**Which of the crystals of space group R-3m that contain chlorine meets the minimum direct gap requirement**

Goal: pick, from 10 crystals of space group R-3m that contain chlorine, a crystal with a minimum direct gap of 4.80 eV within 0.08 eV. The minimum direct gap comes from PBEsol runs in GPAW 26.7.0, one candidate at a time. The table below lists the formation energy of each candidate from earlier calculations.

```
candidate    formation energy (eV/atom)
CsZnCl3                          -1.565
Cs4HfSnCl12                      -1.861
KClF2                            -1.698
Cs2BrCl                          -1.969
CsLuCl4                          -2.151
Cs4HfPbCl12                      -1.768
K2BrCl                           -1.932
BaCdCl2F2                        -2.115
Cs2LiGaCl6                       -1.732
Cs4HfGeCl12                      -1.811
```

Earlier results show a trend within crystals of space group R-3m that contain chlorine. A higher formation energy mostly comes with a smaller minimum direct gap, which points to the next candidate. The search begins with KClF2. Its minimum direct gap comes out at 3.50 eV. That is too low, so the next candidate has a lower formation energy: K2BrCl, at -1.932 eV/atom. It gives 4.54 eV. A straight line through the last two results puts the target at a formation energy of about -1.990 eV/atom. The closest remaining candidate is Cs2BrCl, at -1.969 eV/atom, and it gives 4.52 eV. The value for Cs2BrCl goes the wrong way despite its formation energy. The rule of thumb has limits, and the search carries on. To raise the value, we pick a crystal with a lower formation energy, BaCdCl2F2 at -2.115 eV/atom. It gives 3.22 eV. BaCdCl2F2 breaks the rule of thumb and moves the value away from the target. Other factors besides formation energy clearly matter, so the search proceeds. To raise the value, we pick a crystal with a lower formation energy, CsLuCl4 at -2.151 eV/atom. It gives 4.84 eV. This crystal fits the target of 4.80 eV, and the search stops here.